Finding a given band gap within crystals that contain cadmium

One at a time, 13 crystals that contain cadmium are calculated with HSE06@PBE in GPAW until one reaches a band gap of 7.0 eV, within 0.1 eV. All calculations use structures previously relaxed with PBEsol.

The mean atomic mass is already known for every candidate:

<table>
<tr><th>candidate</th><th>structure</th><th>mean atomic mass (u)</th></tr>
<tr><td>CdSnSe2</td><td>R3m</td><td>97.27</td></tr>
<tr><td>Mg2Cd6Te3Se4S</td><td>Cm</td><td>90.86</td></tr>
<tr><td>NaLaZnCd3P4</td><td>Pm</td><td>68.84</td></tr>
<tr><td>MgCdSnO3</td><td>P3m1</td><td>50.57</td></tr>
<tr><td>Mg2Cd4SeS5</td><td>P3m1</td><td>61.46</td></tr>
<tr><td>Zn5CdO6</td><td>P3m1</td><td>44.61</td></tr>
<tr><td>MgCdHgSe3</td><td>P3m1</td><td>95.70</td></tr>
<tr><td>Cd4TeSeS2</td><td>Cm</td><td>90.04</td></tr>
<tr><td>Mg3CdF8</td><td>Pmmm</td><td>28.11</td></tr>
<tr><td>Cd2SeS</td><td>Pmc2_1</td><td>83.96</td></tr>
<tr><td>CdAgAsO4</td><td>Cmcm</td><td>51.31</td></tr>
<tr><td>MgCd3O4</td><td>Pm</td><td>53.19</td></tr>
<tr><td>ZnCd2S3</td><td>P3m1</td><td>64.40</td></tr>
</table>

In earlier results for crystals that contain cadmium, those with a higher mean atomic mass mostly have a smaller band gap. The choice of candidate follows this trend.

First calculated is CdSnSe2: 1.1 eV. Since the result lies below the target, Zn5CdO6 comes next, with a lower mean atomic mass of 44.61 u. Its value is 1.8 eV. A lower mean atomic mass should raise the result, so Mg3CdF8 (28.11 u) follows and gives 7.0 eV. This crystal is the one sought, and the search ends.